The goal is a maximum zone-centre vibration frequency of 723.9 cm⁻¹ for C (diamond), within 40.0 cm⁻¹. The setting varied is the share of C replaced by Si. Calculations use PET-MAD-S 1.6 in UPET 0.3.1. Only the settings 0, 25, 50, 87.5 and 100 % are available for runs.

At 25 %, the first run gives 1106.7 cm⁻¹. Since the value is too high, the setting has to change. Which way to change it is unknown after one run. The run at 50 % gives 805.4 cm⁻¹. The change moved the value toward the target without reaching it. The next run continues in the same direction, at 87.5 %. It gives 596.5 cm⁻¹. The results for the neighbouring settings 50 % and 87.5 % enclose the target of 723.9 cm⁻¹. Both lie outside the tolerance. The workflow reports 50 % as the closest, with 805.4 cm⁻¹. A straight line through the two results crosses the target at about 65 %.